## Strain along [010] under uniaxial stress needed for a target uniaxial stress in Ta2O5 (Cmmm)

At which strain along [010] under uniaxial stress does the uniaxial stress of Ta2O5 (Cmmm) reach 3.7 GPa, within 0.4 GPa? Calculations with CHGNet 0.3.0 in the chgnet package answer this. The data set covers -2, -1, +1 and +2 % and no other settings.

The first run, at +1 %, gives 2.1 GPa.

The current value is too low. The next setting is +2 %, because more stretching needs more tensile stress. The result is 3.6 GPa. This matches the target of 3.7 GPa within the tolerance. The search stops after two runs.